For WMoN2 (Pnnm), the biaxial strain in the (001) plane is varied until the mean nearest-neighbour distance comes to 2.192 Å within 0.002 Å. Runs use VASP with PBE. Runs are possible only at -1.6, -0.8, 0, +0.8 and +1.6 %.

Run 1 at -0.8 %: 2.174 Å. So far the value is too low. Given that stretching a crystal usually moves its atoms apart, +0.8 % is run next and produces 2.192 Å. The tolerance is met, which completes the search after two runs.